Which of 9 crystals of space group C2 that contain oxygen has an effective hole mass of 1.0 mₑ, within 0.1 mₑ? The effective hole mass is calculated with PBE in VASP, one candidate at a time.

For each candidate, previous calculations provide the minimum direct gap, as shown below.

\begin{tabular}{lr}
\hline
candidate & minimum direct gap (eV) \\
\hline
Zr3Hf3Ti2O16 & 3.4 \\
Zr6SiGeO16 & 4.1 \\
Si2TeO3 & 2.7 \\
RbTlBi2O4 & 2.1 \\
SiGe2SnO8 & 2.8 \\
SnCO4 & 2.3 \\
LaB3O6 & 4.9 \\
Na2BiSbO4 & 1.2 \\
Au2SbAsO8 & 1.9 \\
\hline
\end{tabular}

Among crystals of space group C2 that contain oxygen, a larger minimum direct gap has in earlier results mostly gone with a larger effective hole mass. The search makes use of this.

Starting with SiGe2SnO8, the result is 3.7 mₑ.

Since the result is too high, Na2BiSbO4 is chosen next for its smaller minimum direct gap of 1.2 eV. The result is 1.0 mₑ.

With the target at 1.0 mₑ, this result is close enough, and the search concludes with this crystal.